At which biaxial strain in the (0001) plane does the volume per atom of FeMoSn (P6_3/mmc) reach 15.582 Å³, to within 0.030 Å³? Calculations with PET-OMat-S in UPET 0.3.1 are used to find out. Only the settings -3, -2, -1 and 0 % are available for calculation.

We begin at 0 %, which gives 15.769 Å³. So far the result is too high. Given that stretching a crystal usually gives it more volume, the setting on the side indicated is -2 %, and it yields 15.366 Å³. A linear estimate from the last two runs puts the target at roughly -0.9 %. We therefore run at -1 %, the closest available setting, and obtain 15.562 Å³. This is within the tolerance of the target, and the search is complete.